## Finding a target formation energy within crystals of space group F-43m

Using PBE in VASP, we calculate the formation energy of 12 crystals of space group F-43m one by one until a value of -0.6412 eV/atom, within 0.1000 eV/atom, is found.

The mean nearest-neighbour distance of each candidate is known from earlier calculations and is listed in the following table.

```
candidate,mean nearest-neighbour distance (Å)
Al5AgSe8,2.507
AlNi4CuSe8,2.424
BaSrYTaO6,2.225
BaAlCuH6,1.941
SrNbTlWO6,2.174
ReTeS,2.508
SrCaNbFeO6,2.117
ScZnAlPd,2.770
InAu4Sb,2.979
Li2InTl,3.039
FeMo4Se8,2.448
LiCuRhBi,2.781
```

Among crystals of space group F-43m, a larger mean nearest-neighbour distance has mostly gone together with a higher formation energy in earlier results, and the choice of candidates is guided by this.

1. For Li2InTl, the first candidate, the formation energy comes out as -0.2051 eV/atom.
2. The result lies above the target. Moving to a smaller mean nearest-neighbour distance, we calculate InAu4Sb (mean nearest-neighbour distance 2.979 Å) and find -0.0107 eV/atom.
3. Against the expected trend, InAu4Sb moves the result away from the target, which shows that the mean nearest-neighbour distance is not all that counts. We continue the search. With the result above the target, we continue with LiCuRhBi, whose mean nearest-neighbour distance is smaller at 2.781 Å. It gives -0.0674 eV/atom.
4. Since the result is too high, the next candidate should have a smaller mean nearest-neighbour distance. We choose ReTeS, with 2.508 Å, and obtain -0.3668 eV/atom.
5. A straight line through the last two results puts the target at a mean nearest-neighbour distance of about 2.258 Å. Of the crystals left, BaSrYTaO6 comes nearest, with 2.225 Å, and gives -3.1572 eV/atom.
6. From the last two results, a linear estimate suggests a mean nearest-neighbour distance of about 2.480 Å. We therefore calculate Al5AgSe8, whose mean nearest-neighbour distance of 2.507 Å is the closest left, and obtain -0.7383 eV/atom.

With this result, the crystal sought has been found, after six runs in total.